We want the pressure at which the minimum direct gap of Al2O3 (R-3c) comes to 6.82 eV, give or take 0.03 eV, and we are finding it with PBE in FLEUR. All geometries come from an earlier relaxation with PBEsol. Only 0, 5, 10 and 15 GPa are open to us as settings for the runs.

Starting from 10 GPa, we get 6.60 eV. Too low so far. To see which way the value moves, we ran a second point at 0 GPa and got 6.13 eV. From the last two points, a straight line hits the target at roughly 14.7 GPa. The closest setting on offer is 15 GPa, with a result of 6.81 eV. This is close enough to the target of 6.82 eV, and we stop after three runs.

All runs from this round are collected below, oldest first.

| pressure (GPa) | minimum direct gap (eV) |
|---|---|
| 10 | 6.60 |
| 0 | 6.13 |
| 15 | 6.81 |